The aim is the shear strain between [100] and [010] at which Y3Sc2InN6 (Pm) has a band gap of 0.497 eV (tolerance 0.004 eV). Runs were done with PBEsol in Quantum ESPRESSO 7.5. There are no runs outside 0, +1.8, +3.6 and +5.4 %, so intermediate settings cannot be checked.

A first run at 0 % yields 0.512 eV. Result of the first run is too high, and it was taken at the outermost setting. The search therefore continues on the only side left, with +3.6 %, giving 0.460 eV.

The last two runs, joined by a straight line, reach the target at roughly +1.0 %. At +1.8 %, the nearest possible setting, the result is 0.495 eV. That is close enough to 0.497 eV to be within the tolerance, so no further runs are needed.